Longitudinal speed of sound across crystals that contain cadmium and choice of a crystal with the wanted value

Here the question is which of 13 crystals that contain cadmium reaches a longitudinal speed of sound of 3.432 km/s within 0.020 km/s, answered by calculating one candidate at a time with bond-order in LAMMPS 22 Jul 2025. From earlier calculations, the mean nearest-neighbour distance is already known for every candidate. These values are collected below.

```
candidate,structure,mean nearest-neighbour distance (Å)
Cd2TeSe,R3m,2.6625
CdSe,zinc blende,2.6170
CdTe,zinc blende,2.8080
Cd2TeSe,P-4m2,2.6753
ZnCdTe2,R3m,2.6648
CdTe,wurtzite,2.8077
Cd4TeSe3,P-43m,2.6467
Zn2CdTe3,C222_1,2.6500
ZnCd7Te8,P3m1,2.7485
Zn5CdTe6,P31m,2.6247
ZnCd2Te3,Cm,2.6907
Cd2TeSe,P3m1,2.6634
Zn3CdTe4,P-43m,2.6447
```

Earlier results for crystals that contain cadmium show that those with a larger mean nearest-neighbour distance mostly have a lower longitudinal speed of sound. This trend guided the choice of candidates.

Calculation starts with CdTe (zinc blende), which gives 3.149 km/s.

Since the value falls short, a candidate with a smaller mean nearest-neighbour distance comes next. That is ZnCd2Te3 (2.6907 Å), which gives 3.347 km/s.

A straight line through the last two results puts the target at a mean nearest-neighbour distance of about 2.6403 Å. Of the remaining candidates, Zn3CdTe4 comes nearest (2.6447 Å) and gives 3.562 km/s.

From a straight line through the two most recent results, the target corresponds to a mean nearest-neighbour distance of roughly 2.6725 Å. The nearest remaining candidate, Cd2TeSe (P-4m2) (2.6753 Å), gives 3.426 km/s.

Hence this crystal is the one being looked for, and no further candidates need to be examined.